Selection of a crystal from crystals of space group Pmm2 by its density

Which of 10 crystals of space group Pmm2 has a density of 5.607 g/cm³, within 0.300 g/cm³? This was determined by calculating the density of one candidate at a time in Quantum ESPRESSO with PBE.

The following table lists the mean atomic mass of the candidates, which is known beforehand.

| candidate | mean atomic mass (u) |
|---|---|
| Co2NiRh | 70 |
| Ba2SrTi3O9 | 43 |
| Ba2ScTaO6 | 60 |
| Mg2Cd2Te2SeS | 80 |
| IrRu3 | 124 |
| Ga4AsP3 | 56 |
| PtIrSi2 | 111 |
| CoRu11 | 98 |
| ZrHf2SiO8 | 50 |
| Zr2HfTiN4 | 58 |

For crystals of space group Pmm2, earlier results show that a higher mean atomic mass mostly goes with a higher density. This was used to guide the choice.

A first calculation for ZrHf2SiO8 yields 7.672 g/cm³. Too high a value is obtained, so the search moves to a lower mean atomic mass. Ba2SrTi3O9, at 43 u, gives 5.508 g/cm³. This is therefore the crystal that was being looked for, with the target of 5.607 g/cm³ met within tolerance.